Which share of Co replaced by Fe gives Al3Co2 (C2/m) a lattice parameter c of 6.4664 Å? A result within 0.0005 Å counts as a hit. Runs are made with PBEsol in VASP. Only a fixed set of settings is available. These are 0, 8.33, 16.67 and 25 %.

At 25 %, the first run gives 6.4674 Å.

The first run sits at one end of the available settings. Its value is too high. Settings on one side remain to be tried. Next comes 16.67 %, with a result of 6.4661 Å.

The result agrees with 6.4664 Å within the tolerance. The search ends after two runs.